**Finding the biaxial strain in the (100) plane that gives Y2GaInN4 (P-42m) a target density**

Problem: find the biaxial strain in the (100) plane for which the density of Y2GaInN4 (P-42m) is 5.467 g/cm³, within 0.005 g/cm³. Method: calculations with PBE, carried out in Quantum ESPRESSO 7.5. The available settings are -1.5, -0.75, 0, +0.75 and +1.5 %, and no other values can be run.

We start at +0.75 %. The result is 5.388 g/cm³. The value so far is too low. Since stretching a crystal usually lowers its density, the next setting to try is 0 %, which gives 5.411 g/cm³.

From a straight line through the two latest points, the target should be near -1.83 %. At -1.5 %, the nearest possible setting, we get 5.467 g/cm³. The search is therefore complete after three runs, with the result within the tolerance.